The aim is to find the share of Rb replaced by Cs at which the density of RbCl (CsCl type) reaches 3.68 g/cm³, within 0.04 g/cm³. Calculations with PBEsol in VASP 6.6.1 are used to answer this. Only the settings 0, 25, 50, 75 and 100 % were available for the runs.

Starting from 50 %, the first result is 3.78 g/cm³.

To learn which way the value moves, a second run is made at 25 %, since the result so far is too high. This run gives 3.60 g/cm³.

Both neighbouring settings, 25 % and 50 %, miss the tolerance, although the target of 3.68 g/cm³ lies between their results. The search therefore reports 25 % as the closest, with 3.60 g/cm³. Interpolating linearly between the two results gives an estimate of about 36 %.